**Control of volume per atom in Al2Cu (I4/mcm) by pressure**

Calculations with PBEsol in VASP are used to find the pressure that brings the volume per atom of Al2Cu (I4/mcm) to 14.017 Å³ within 0.060 Å³. Only the following settings can be evaluated: 0, 2.5, 5 and 7.5 GPa.

A first calculation at 0 GPa yields 14.478 Å³. The value so far is too high. Since pressure lowers the volume per atom, the next run uses 5 GPa, which gives 13.882 Å³. The target lies between the results at 0 GPa and 5 GPa, so the next run is made at 2.5 GPa, between the two. It gives 14.163 Å³. No setting is found. The target of 14.017 Å³ falls between the results of 2.5 GPa and 5 GPa, which are adjacent settings, and neither is within the tolerance. The result for 5 GPa, 13.882 Å³, is the closer of the two. Linear interpolation gives about 3.8 GPa as the setting that would meet the target.